Identifying a crystal with the required ionisation energy from among films that contain silicon

We require a crystal, from 13 films that contain silicon, whose ionisation energy is 4.77 eV (tolerance 0.07 eV). Each candidate is calculated in turn with GPAW at the r2SCAN level. Before these calculations, all structures had been relaxed using PBE.

Earlier calculations give the following values of band gap for the candidates.

| candidate | crystal structure | film | band gap (eV) |
|---|---|---|---|
| SiGeSn2(110) | C2/m | 12.2 Å, H-capped | 1.065 |
| SiGeSn(010) | Cm | 4.2 Å, H-capped | 2.145 |
| Mg3Si3Se2O7(001) | – | 7 Å, Se at the surface | 1.460 |
| SiSe2(110) | I-42d | 12.1 Å | 2.281 |
| SiGe3(11-20) | P3m1 | 8.0 Å, H-capped | 1.653 |
| SiGe(110) | zinc blende | 7.9 Å, H-capped | 1.500 |
| Si3Sn(11-20) | R3m | 8.1 Å, H-capped | 1.385 |
| HfSiSe(100) | P4/nmm | 7.1 Å | 0.290 |
| CdSiAs2(11-20) | – | 8 Å, As at the surface | 0.518 |
| SiC(110) | zinc blende | 10.8 Å, H-capped | 2.209 |
| SiO2(001) | P4_12_12 | 12.4 Å | 4.311 |
| Cd2Si2BiAs3(11-20) | – | 8 Å, Bi at the surface | 0.382 |
| Si3GeSn2(010) | Cm | 4.1 Å, H-capped | 2.040 |

The selection draws on earlier results for films that contain silicon, in which a larger band gap has mostly been accompanied by a higher ionisation energy.

We began with SiGeSn(010), which gives 5.16 eV. Since the value is too high, the search moves to a smaller band gap and takes SiGe3(11-20) (1.653 eV), which yields 4.90 eV. The last two results, joined by a straight line, point to a band gap of about 1.407 eV. Si3Sn(11-20), with 1.385 eV, is the closest remaining candidate and gives 4.83 eV. This crystal meets the requirement, and no further candidates need checking.